We need the share of Mo replaced by Cr that brings the lattice parameter c of WMoN2 (R3) to 16.79 Å, within 0.04 Å. Runs are made with PBEsol in the unnamed plane-wave code. Results can be obtained only for 0, 33.3, 66.7 and 100 %.

We begin at 66.7 % and get 16.57 Å. Too low. The direction is not yet known. A probe at 33.3 % gives 16.80 Å. The result is close enough to 16.79 Å. The search ends here, after two runs.